For NbFeSb (half-Heusler), the strain along [001] under uniaxial stress is sought at which the band gap equals 0.530 eV to within 0.006 eV. The runs are done with PBEsol in VASP. The available settings are limited to 0, +1.5, +3 and +4.5 %.

The search starts at +4.5 %, which gives 0.403 eV. Run one, at the end of the available range, fell short of the target. This left settings on a single side only. The next choice was +3 %, with a result of 0.442 eV. A straight line through the last two runs reaches the target at about -0.4 %. The nearest available setting, 0 %, gives 0.532 eV. This is within the tolerance. The search ends after three runs.